Calculations with SevenNet-l3i5 in SevenNet 0.13.0 are used to determine the share of Zn replaced by Cd at which ZnO (zinc blende) attains a transverse speed of sound of 2.692 km/s, to within 0.040 km/s. At our disposal are runs at the settings 0, 25, 50, 75 and 100 % and at no others, and it is within this set that the answer has to be found.

The search opens with a run at 100 %, which gives 1.785 km/s. Since the first run used a boundary setting and fell short of the target, there was no choice about the direction in which to proceed. The following run, with 75 %, gave 1.917 km/s. Moving on in the same direction, as the last step did not go far enough, we reach 25 %, where the calculation gives 2.304 km/s. The change was in the right direction but fell short, and a run at 0 %, further along, gives 2.677 km/s. That is close enough to 2.692 km/s, so no further run is needed.